For Sr2ZrTiO6 (P4/mcc), the biaxial strain in the (001) plane giving a mean nearest-neighbour distance of 2.1291 Å within 0.0010 Å is located with PET-OMAD-S calculations in UPET 0.3.1. Results can be obtained at 0, +1, +2 and +3 % and at no intermediate or additional settings.

The calculation at 0 % yields 2.1030 Å.

It is known that stretching a crystal usually moves its atoms apart. With the current value too low, +1 % was therefore chosen next, and 2.1109 Å was obtained.

The linear estimate based on the last two runs is +3.3 %. Taking the nearest available setting, +3 %, yields 2.1289 Å.

Since the target is reached within the tolerance, the search is complete.